## Sn (diamond): choice of pressure for a target bulk modulus

For Sn (diamond), the pressure is varied until the bulk modulus comes within 2.00 GPa of 65.87 GPa. All runs use PBEsol in Quantum ESPRESSO. The settings that can be computed are 0, 2, 4 and 6 GPa.

At 0 GPa, the first result is 41.91 GPa.

The search began at the end of the range. That first value was too low. So the remaining settings all lie on one side. Next comes 2 GPa, which gives 51.38 GPa.

The next setting comes from a straight line through the last two runs, which gives about 5.1 GPa. The nearest available choice is 6 GPa. The run there gives 69.39 GPa.

The target lies between the results at 2 GPa and 6 GPa. The next run is at 4 GPa, between the two. It gives 60.54 GPa.

Between 4 GPa and 6 GPa there is no further setting. The target of 65.87 GPa lies between their two results. Each misses it by more than the tolerance. The closer is 6 GPa, giving 69.39 GPa. A linear estimate places the target near 5.2 GPa.